# Finding a crystal with a chosen longitudinal speed of sound among crystals that contain indium

Which of 13 crystals that contain indium has a longitudinal speed of sound of 4.663 km/s, within 0.100 km/s? To find out, I calculated the longitudinal speed of sound for one candidate at a time. I used PET-OMat-S in UPET. Earlier calculations give the mean nearest-neighbour distance for every candidate. We collect them in the following table.

| candidate | structure | mean nearest-neighbour distance (Å) |
|---|---|---|
| In2B2SbP3 | Fmm2 | 2.19 |
| AlInAs2 | Pmn2_1 | 2.52 |
| ScIn5N6 | P-4m2 | 2.17 |
| InAg6Sn | Pmm2 | 2.93 |
| In7As6P | R3m | 2.66 |
| Ga2InSbAs2 | Imm2 | 2.56 |
| Ga3InAs2N2 | Pm | 2.16 |
| In4CuAu | P4/mmm | 2.80 |
| Ga4In2AsN5 | Cm | 2.05 |
| InCo2CuO4 | C2/m | 1.96 |
| In4TeSeS4 | P1 | 2.63 |
| Sc4Al2InN7 | R3m | 2.19 |
| Ga2InAs2P | Imm2 | 2.45 |

Earlier results for crystals that contain indium show a trend. Those with a larger mean nearest-neighbour distance mostly have a lower longitudinal speed of sound. We use this to guide the choice. I started with InAg6Sn. The calculation gives 3.123 km/s. This is too low. The next choice is In4TeSeS4, which has a smaller mean nearest-neighbour distance of 2.63 Å. Its result is 3.889 km/s. The value lies below the target. A crystal with a smaller mean nearest-neighbour distance is therefore next. This is Ga2InAs2P, at 2.45 Å. The result is 4.657 km/s. The target of 4.663 km/s is met within the tolerance. The search over crystals took three runs.